For Cd2TeS (P3m1), the aim is a mean nearest-neighbour distance of 2.647 Å, within 0.001 Å. The question is what biaxial strain in the (0001) plane gets there, and r2SCAN calculations in the unnamed plane-wave code answer it. Not every setting is open to calculation. Runs can be carried out at 0, +1, +2 and +3 % only.

The search opens at 0 %, with a result of 2.622 Å. The result so far is too low, and physics points the way: stretching a crystal usually moves its atoms apart. Moving accordingly to +2 % gives 2.638 Å. Going by a straight line through the last two runs, the target should be near +3.1 %. The nearest setting, +3 %, produces 2.647 Å. This lands close enough to the target of 2.647 Å, and the search stops there.